Setting the lattice parameter a of Al5AgS8 (F-43m) by varying the pressure

Sought: the pressure that brings the lattice parameter a of Al5AgS8 (F-43m) to 10.18 Å, within 0.02 Å. Each run uses PBE in VASP 6.6.1. Only the settings 0, 3, 6, 9 and 12 GPa are available for calculation, and no values in between can be run.

The first run, at 6 GPa, gives 9.97 Å. It is known that pressure usually shortens the lattice parameters. Because the current value is too low, the next run used 0 GPa and obtained 10.18 Å. This is within the tolerance. The search is complete after two runs.